The task is to pick out, from 11 arsenic-doped crystals, one that has a maximum gap near the Fermi level of 0.72 eV within 0.02 eV. We calculate the maximum gap near the Fermi level for a single candidate at a time with PBE+D3(BJ), run in the unnamed plane-wave code. For each candidate we also know the change in volume per atom from previous calculations. These values are collected in the following table.

| candidate | crystal structure | defect | change in volume (%) |
|---|---|---|---|
| ScSbTeSe2 | R3m | As-doped, cell of 35 atoms | −2.00 |
| WSeS | P-6m2 | As-doped, cell of 24 atoms | −0.30 |
| WMoSe4 | P-6m2 | As-doped, cell of 24 atoms | −0.94 |
| SnSeS | P3m1 | As-doped, cell of 27 atoms | −2.21 |
| W4Se5S3 | Cm | As-doped, cell of 24 atoms | −0.68 |
| W4SeS7 | P3m1 | As-doped, cell of 48 atoms | −0.30 |
| Mo2TeSe3 | P3m1 | As-doped, −1.5% biaxial strain in the (0001) plane, cell of 54 atoms | −0.77 |
| SiSeS | Pban | As-doped, cell of 48 atoms | −0.56 |
| W3MoS8 | Pmm2 | As-doped, cell of 24 atoms | −0.22 |
| MoS2 | P6_3/mmc | As-doped, +0.75% biaxial strain in the (0001) plane, cell of 24 atoms | −1.27 |
| WS2 | R3m | As-doped, cell of 36 atoms | −0.48 |

For arsenic-doped crystals, earlier results suggest that a larger change in volume per atom usually goes together with a larger maximum gap near the Fermi level. This gives us a useful hint about which candidate to try next.

The first candidate is As-doped MoS2, and the calculation gives a maximum gap near the Fermi level of 0.47 eV. To bring the value up toward the target, we pick a crystal with a larger change in volume per atom, namely As-doped WS2 with −0.48 %. It yields 0.81 eV. From a linear estimate based on the last two results, the target lies at a change in volume per atom of about −0.69 %. Among those left, As-doped W4Se5S3 is nearest (−0.68 %) and gives 0.73 eV. That is close enough to 0.72 eV, which makes this crystal the one we wanted. We needed three runs to find it.